Which of 13 indium-doped crystals reaches a change in volume per atom of 1.10 %, within 0.10 %? Candidates are calculated one after another with MACE-MPA-0+D3(BJ) in MACE. Earlier calculations give the distance to the site's neighbours for each candidate:

| candidate | crystal structure | defect | mean distance to neighbours (Å) |
|---|---|---|---|
| TiSnSeS3 | P3m1 | In-doped, cell of 36 atoms | 2.7095 |
| ZrHfO4 | Pban | In-doped, cell of 24 atoms | 2.1324 |
| K6MnO4 | P6_3mc | In-doped, cell of 44 atoms | 2.1162 |
| Zn4SeS3 | P-43m | In-doped, cell of 32 atoms | 2.5090 |
| SiGeSnN4 | Pm | In-doped, cell of 28 atoms | 2.1151 |
| Mg2Al2Se5 | P-3m1 | In-doped, cell of 36 atoms | 2.6025 |
| ZrSe2 | CdI2 type | In-doped, cell of 27 atoms | 2.7820 |
| MgO | wurtzite | In-doped, cell of 36 atoms | 2.0932 |
| WSe2 | P6_3/mmc | In-doped, cell of 24 atoms | 2.6887 |
| HfSnSe4 | P-3m1 | In-doped, cell of 24 atoms | 2.7606 |
| MgSiO3 | Cmcm | In-doped, cell of 60 atoms | 2.0931 |
| Zn4SiSnO8 | I-4 | In-doped, cell of 28 atoms | 2.0993 |
| ScAl2Ga3N6 | P3m1 | In-doped, cell of 36 atoms | 2.1356 |

For indium-doped crystals, earlier results link a larger distance to the site's neighbours to a smaller change in volume per atom in most cases. This trend guides which candidate comes next.

First run: In-doped ZrHfO4, giving 2.18 %. The result is above target. Next is In-doped ScAl2Ga3N6, with a larger distance to the site's neighbours of 2.1356 Å, giving 1.76 %. In-doped Zn4SeS3 follows, chosen for its larger distance to the site's neighbours of 2.5090 Å. Result: 1.04 %. The result lies within the tolerance, so the search stops at this crystal.